### Which pressure brings ScTiN2 (P4/mmm) to the desired minimum optical phonon frequency

I looked for the pressure at which ScTiN2 (P4/mmm) has a minimum optical phonon frequency of 298 cm⁻¹, allowing 1 cm⁻¹ either way, using r2SCAN in VASP. The calculations can only be carried out at 0, 5, 10 and 15 GPa, so the answer is limited to these settings.

At 5 GPa, the first calculation gave 287 cm⁻¹. The result is too low, but a single run cannot indicate the direction. A second run at 10 GPa gave 293 cm⁻¹. Drawing a straight line through the last two results, one arrives at about 14.2 GPa. The closest setting available is 15 GPa, and it gave 298 cm⁻¹. As this is within the tolerance, no further runs were needed. The search took three runs in total.